Finding the right biaxial strain in the (0001) plane for the Fermi velocity of ZrCrCN (R3m)

In this part we want to find the biaxial strain in the (0001) plane at which the Fermi velocity of ZrCrCN (R3m) reaches 3.03 ×10⁵ m/s, within 0.01 ×10⁵ m/s. To answer this we ran calculations with PBE in FLEUR. All crystal structures come from an earlier relaxation with PBEsol. Only the settings -1.5, -1, -0.5 and 0 % were possible for the runs.

The first run, at 0 %, gives 3.15 ×10⁵ m/s. The value from the first run, at the extreme setting, was too high. With only one direction left to go, we moved on to −0.5 %. This run gave 3.09 ×10⁵ m/s.

A straight line through the last two runs reaches the target at about −1.00 %. The nearest setting we can use is −1 %, and it gives 3.02 ×10⁵ m/s. That lies within the tolerance of the target, so no more runs are needed.